This search covers 13 crystals with the spinel structure that contain oxygen. The target lattice parameter a is 8.723 Å, within 0.020 Å. Candidates are calculated one after the other with MACE-MPA-0 in MACE 0.3.16.

The mean atomic mass is already known for each candidate:

| candidate | mean atomic mass (u) |
|---|---|
| AlPt2O4 | 68.73 |
| TiNi2O4 | 32.75 |
| TiCu2O4 | 34.14 |
| MgNi2O4 | 29.38 |
| MgFe2O4 | 28.57 |
| CaCr2O4 | 29.72 |
| CdRh2O4 | 54.60 |
| MgCu2O4 | 30.77 |
| Cr2CuO4 | 33.08 |
| In2CdO4 | 58.01 |
| MnRh2O4 | 46.39 |
| Al2CuO4 | 25.93 |
| Ga2CuO4 | 38.14 |

Guide for the search: in earlier results for crystals with the spinel structure that contain oxygen, the lattice parameter a is mostly larger where the mean atomic mass is higher. Start with Ga2CuO4. The run gives 8.435 Å. Below the target. Next candidate: CdRh2O4, with a higher mean atomic mass of 54.60 u. Result: 8.913 Å. A straight line through the last two results puts the target at a mean atomic mass of about 48.06 u. Closest among those left is MnRh2O4 (46.39 u), which gives 8.735 Å. This crystal meets the target. The search is complete.